**Finding the biaxial strain in its plane that gives ZrPtSe3S (single layer) a target minimum direct gap**

We look for the biaxial strain in its plane at which ZrPtSe3S (single layer) has a minimum direct gap of 1.59 eV, within 0.01 eV, and run GLLB-SC calculations in GPAW to find it. Before these calculations, we relax all crystal structures with PBEsol. Runs exist only at the following settings: -1.5, -0.75, 0, +0.75 and +1.5 %.

The search begins at 0 %, which gives 1.54 eV. Since the value is too low and one run gives no direction, the next run goes to +1.5 %. It returns 1.64 eV.

A linear estimate from the last two runs puts the target near +0.75 %. We run at +0.75 %, the closest setting available, and obtain 1.59 eV. This value falls within the tolerance of the target, so the search ends here after three runs.